The task is to find, among 11 crystals of three elements, one whose band gap is 4.1 eV to within 0.2 eV. Each candidate is calculated in turn with HSE06 in VASP 6.6.1. Before these calculations, the structures had been relaxed with PBE, which is not the method used for the values here. The table below lists the mean atomic mass of each candidate, which is already known.

| candidate | mean atomic mass (u) |
|---|---|
| K4NaCl5 (C2/m) | 36 |
| MnGa2Se4 (I-42m) | 73 |
| Tl3As5O9 (P31m) | 67 |
| TaVO5 (P2_1/m) | 45 |
| B3Sb2N (P3m1) | 48 |
| La2WO6 (R-3) | 62 |
| K6BrCl5 (P2/m) | 41 |
| ZrSiO4 (I-4m2) | 31 |
| KZnF3 (cubic perovskite) | 32 |
| Si3Ge3N8 (Pm) | 30 |
| LaClO (P4/nmm) | 63 |

Earlier results for crystals of three elements suggest a trend: a higher mean atomic mass usually comes with a smaller band gap. The choice of candidates follows this trend.

Our first calculation is for LaClO, with a result of 5.8 eV. Since we are above the target, we move to a higher mean atomic mass. The candidate is MnGa2Se4 (73 u), and it gives 1.8 eV. Drawing a straight line through the two latest results, we expect the target at a mean atomic mass of about 67 u. We take Tl3As5O9, at 67 u, and obtain 4.1 eV. That is within the tolerance, so this crystal is the one we wanted.